# A crystal with a chosen elastic constant C44 among crystals that contain indium

The question is which of 10 crystals that contain indium reaches an elastic constant C44 of 83.4 GPa, within 3.0 GPa. Each candidate is calculated in turn, with PBE in the unnamed plane-wave code.

Table: volume per atom for each candidate, from earlier calculations.

| candidate | structure | volume per atom (Å³) |
|---|---|---|
| YSc3InN5 | R3m | 12.434 |
| In2CO | P3m1 | 17.057 |
| GaIn2As2P | P3m1 | 26.600 |
| ZrTiInN | P-6m2 | 16.103 |
| Sc3InB | Pm-3m | 20.611 |
| InBSb2 | R3m | 26.754 |
| LiY6In | P-6m2 | 29.361 |
| AlInO3 | R3m | 11.237 |
| Sc3InN | Pm-3m | 17.860 |
| Al3InO6 | R3 | 9.733 |

The choice uses a trend seen before in crystals that contain indium. Crystals of this kind with a larger volume per atom mostly have a lower elastic constant C44.

Start with AlInO3. The run gives 100.9 GPa. The last result is too high, so the search moves to a larger volume per atom. ZrTiInN (16.103 Å³) gives 86.3 GPa. The run for ZrTiInN gives 86.3 GPa. The target is met. Total: two runs.